### Screening crystals of space group P3m1 by effective hole mass

Which of 9 crystals of space group P3m1 has an effective hole mass of 0.62 mₑ, within 0.02 mₑ? I calculate the effective hole mass with PW91 in GPAW, one candidate at a time. Before these calculations, the structures were relaxed with PBE. For each candidate, the minimum direct gap is available from earlier calculations:

```
candidate	minimum direct gap (eV)
Al6AsP5	1.944
K2Pb2SbP	0.305
CuAgBr2	0.386
HgPbS2	0.807
Pb8Te3Se4S	0.970
Mg2Zn3Hg3S8	0.374
Zn5Hg3S8	0.498
Al5Ga2BN8	3.012
AlGa5In2N8	0.557
```

My choice was guided by earlier results for crystals of space group P3m1. In these, a larger minimum direct gap mostly comes with a larger effective hole mass.

I start with Pb8Te3Se4S, whose effective hole mass comes out at 0.91 mₑ. Too high, so next comes K2Pb2SbP with a smaller minimum direct gap of 0.305 eV, giving 0.24 mₑ. Too low, so next comes HgPbS2 with a larger minimum direct gap of 0.807 eV, giving 0.72 mₑ. A linear estimate gives a minimum direct gap of about 0.702 eV. The nearest remaining candidate is AlGa5In2N8 with 0.557 eV, and its result is 0.56 mₑ. I am ending the search without a match. From the results so far and the rule that guided the search, the crystal I want should have a minimum direct gap between 0.557 eV and 0.807 eV, but none of the untried candidates falls in that range. The closest result was that of AlGa5In2N8, at 0.56 mₑ.